## Among sheets that contain bismuth, a crystal with the wanted ionisation energy

Goal: find, among 8 sheets that contain bismuth, a crystal whose ionisation energy is 5.23 eV give or take 0.08 eV. Method: PBE+D3, code: SIESTA 5.4.2, one crystal per run.

From earlier calculations we already know the mean nearest-neighbour distance of every candidate. Here they are:

| candidate | form | mean nearest-neighbour distance (Å) |
|---|---|---|
| LaBiS2O | 2 layers | 2.54 |
| InBiBr6 | single layer | 2.76 |
| BiSbTe3 | 2 layers | 3.10 |
| Bi2Sb2Te3Se3 | 2 layers | 2.94 |
| Bi2Te2Se | turned 180°, Te over Te | 3.08 |
| Bi2S3 | turned 180°, S over S | 2.82 |
| CdBiClO2 | 2 layers | 2.28 |
| BiBr3 | single layer | 2.92 |

For sheets that contain bismuth, earlier results show an ionisation energy that is mostly lower where the mean nearest-neighbour distance is larger. We let this guide which candidate to try.

1. We start with CdBiClO2, which gives 6.78 eV.
2. That is too high, so next we take a crystal with a larger mean nearest-neighbour distance: InBiBr6, whose mean nearest-neighbour distance is 2.76 Å. It gives 7.12 eV.
3. The value for InBiBr6 moved the wrong way, which shows that the mean nearest-neighbour distance is not the whole story. We keep going. To bring the value down we choose a larger mean nearest-neighbour distance: BiSbTe3 has 3.10 Å and gives 4.97 eV.
4. The linear estimate says a mean nearest-neighbour distance of about 3.06 Å. We pick Bi2Te2Se, whose mean nearest-neighbour distance of 3.08 Å is the closest available, and obtain 5.27 eV.

That meets the target of 5.23 eV within the tolerance, and the search stops here.